Screening crystals of space group P4/mmm by shear modulus

I am looking for a crystal among 11 crystals of space group P4/mmm whose shear modulus is 74 GPa, within 3 GPa. Each candidate is calculated in turn with PBE in VASP. The volume per atom of each candidate is known from earlier calculations and is listed below.

| candidate | volume per atom (Å³) |
|---|---|
| CsKF2 | 24.9 |
| Al2NiRh | 12.9 |
| NaLi2TlTe3 | 32.8 |
| Ni2CN | 8.5 |
| Cs2HgPbF6 | 22.0 |
| CsHgIBr2 | 39.5 |
| Mg2ZrHfO6 | 13.7 |
| TiSnPb2O6 | 13.3 |
| ZrTiN2 | 11.0 |
| Al3NiAg2 | 15.1 |
| NbAlCo2 | 12.8 |

The choice is guided by earlier results for crystals of space group P4/mmm. In these, crystals with a larger volume per atom mostly have a lower shear modulus.

The calculation for TiSnPb2O6, the first candidate, gives 83 GPa. The result is above the target. I turn to a crystal with a larger volume per atom, Al3NiAg2 (15.1 Å³), which gives 29 GPa. The value falls short, so I move to Mg2ZrHfO6, where the volume per atom is smaller (13.7 Å³). It gives 73 GPa. That matches the target of 74 GPa, and the search stops after three runs.